The task in this entry is to find the biaxial strain in the (001) plane at which the strain normal to the plane of ZrTiO4 (Pmn2_1) comes to -1.558 %, with a tolerance of 0.300 %. I use PET-MAD-S 1.6 in UPET 0.3.1. The available settings are limited to -2, -1, +1 and +2 %. No other settings can be run.

At +2 % the result is -3.166 %. I next try +1 %, because the current value is too low and a crystal that is stretched in a plane usually gets thinner across it. The run gives -1.582 %. This is within the tolerance, so I stop here.